### Locating a chosen elastic constant C12 among crystals of space group P-6 that contain germanium

Among 14 crystals of space group P-6 that contain germanium, we seek one with an elastic constant C12 of 171.4 GPa within 3.0 GPa. The calculations use MACE-MPA-0 as implemented in MACE, one candidate at a time. The table gives the formation energy of the candidates, taken from earlier calculations.

```
candidate    formation energy (eV/atom)
Ta3Pt3SiGe2                      −0.451
TaNi6SiGe                        −0.282
Ti3Ni3Si2Ge                      −0.750
Ta3Ni3SiGe2                      −0.448
Co3Mo3SiGe2                      −0.242
Ge3Sn3P2N6                        0.190
Pd3Ir3Si2Ge                      −0.494
CaHgGeSe3                        −0.594
TaIr6SiGe                        −0.213
Pd3Ru3Si2Ge                      −0.406
Nb3Co3Si2Ge                      −0.570
Nb3Co3SiGe2                      −0.482
Pd6SiGe2                         −0.586
Ti3Co3SiGe2                      −0.664
```

Among crystals of space group P-6 that contain germanium, those with a higher formation energy mostly have a higher elastic constant C12, according to earlier results. The search uses this trend.

We start with Nb3Co3SiGe2, which gives 141.6 GPa.

The result undershoots. A higher formation energy should help, so we take Pd3Ru3Si2Ge (−0.406 eV/atom). It returns 155.3 GPa.

A linear estimate from the last two results suggests a formation energy near −0.317 eV/atom. The closest remaining candidate is TaNi6SiGe, with −0.282 eV/atom. Its result is 170.6 GPa.

It matches 171.4 GPa within the tolerance. The search ends after three runs.